Among 10 crystals with the wurtzite structure, a crystal is sought whose band gap equals 4.882 eV to within 0.200 eV. Candidates are calculated one after the other with WC in GPAW. Earlier calculations provide the mean nearest-neighbour distance for each candidate, as given in the following table.

```
candidate,mean nearest-neighbour distance (Å)
CuI,2.5849
ZnTe,2.6215
AlN,1.8948
HgTe,2.8220
GeSn,2.6408
BN,1.5591
GaN,1.9714
GaAs,2.4606
AlP,2.3676
CdO,2.1812
```

Within crystals with the wurtzite structure, earlier results show a smaller band gap mostly accompanying a larger mean nearest-neighbour distance, which guides the selection.

Starting with GaAs, the calculation gives a band gap of 0.336 eV.

With the value too low, BN is chosen next for its smaller mean nearest-neighbour distance of 1.5591 Å. Its result is 5.014 eV.

This crystal is therefore the one sought, and the search ends.